# Share of Sr replaced by Ba as a control on the lattice parameter b of SrZrO3 (Pnma)

At which share of Sr replaced by Ba does the lattice parameter b of SrZrO3 (Pnma) come to 8.39 Å, within 0.01 Å? Calculations with SevenNet-l3i5 in SevenNet 0.13.0 are used to answer this. Only the settings 0, 25, 50, 75 and 100 % were available for the runs.

The first run, at 0 %, gives 8.30 Å. Starting at the edge of the range produced a result that was too low. The search therefore continues on the one remaining side with 25 %, for which the calculation gives 8.35 Å.

Linear estimation from the last two runs gives about 45 %. At 50 %, the closest setting available, the result is 8.39 Å. That result lies close enough to 8.39 Å, so no further run is needed.